Setting the surface energy of ZrRuN2 (R-3m) by varying the thickness of a film with (11-20) faces

Using MACE-MPA-0 in MACE, we search for the thickness of a film with (11-20) faces at which the surface energy of ZrRuN2 (R-3m) equals 1.438 J/m², give or take 0.008 J/m². Calculations are available only at 4.9, 6.6, 8.2 and 9.9 Å, so the answer has to be one of these settings.

Starting at 4.9 Å, we find 1.612 J/m². Starting from the end of the range gave a value that was too high. That leaves settings on one side only. With 8.2 Å the result is 1.459 J/m².

Moving in the same direction again, to 9.9 Å, gives 1.439 J/m². This is within the tolerance, so the search ends here.

The following table summarises each run in turn, from first to last.

\begin{tabular}{lr}
\hline
thickness (Å) & surface energy (J/m²) \\
\hline
4.9 & 1.612 \\
8.2 & 1.459 \\
9.9 & 1.439 \\
\hline
\end{tabular}